## Selection of a crystal from crystals that contain iron by its longitudinal speed of sound

Which of 12 crystals that contain iron has a longitudinal speed of sound of 5.847 km/s, within 0.040 km/s? The longitudinal speed of sound is calculated for one candidate at a time, with PET-OMat-S in UPET.

Earlier calculations provide the mean nearest-neighbour distance of every candidate. The values are shown below.

```
candidate,mean nearest-neighbour distance (Å)
HfFeCo3Ni3 (P4mm),2.49
ScFeBi2O6 (R3),2.09
FeCo2Ge (Heusler),2.48
FeCo8Se4S4 (I4/mmm),2.23
La2AlFeO6 (R-3),2.03
MnFe2CoNi6Pd6 (I4mm),2.54
MnFeCo2Ni2 (P4mm),2.48
Fe3Co4Ni2Sn3 (P-3m1),2.57
FeNi2Pt (R3m),2.53
CaFe4HgO8 (R3m),2.02
MnFe3Co2Ni6 (Pm),2.47
Mn2FePt (Pmmm),2.39
```

In the earlier results for crystals that contain iron, the longitudinal speed of sound was mostly lower for crystals whose mean nearest-neighbour distance is larger. This trend guided the order in which candidates were examined. The first candidate is HfFeCo3Ni3, and its longitudinal speed of sound comes out as 5.226 km/s. Since the value is too low, a candidate with a smaller mean nearest-neighbour distance is chosen. FeCo8Se4S4 (2.23 Å) gives 5.416 km/s. A crystal with a smaller mean nearest-neighbour distance is required, as the last value is too low. CaFe4HgO8, whose mean nearest-neighbour distance is 2.02 Å, yields 5.827 km/s. The target of 5.847 km/s is matched within the tolerance by this crystal, and the search was closed after three runs.